At which pressure does the mean nearest-neighbour distance of ZnSiN2 (P3m1) come to 1.7738 Å, within 0.0007 Å? Runs with PET-OMAD-S in UPET were made to find out. The set of settings was fixed in advance at 0, 1.5, 3, 4.5 and 6 GPa, so runs could be made at these values only.

The first run, at 1.5 GPa, gave 1.7776 Å. The result up to this point was too high, and pressure usually brings the atoms closer together. The search therefore went on with 4.5 GPa, which gave 1.7709 Å. The last two runs, joined by a straight line, met the target near 3.2 GPa. The next run used 3 GPa, as near as was available, and gave 1.7742 Å. This was within the tolerance, and the search ended after three runs.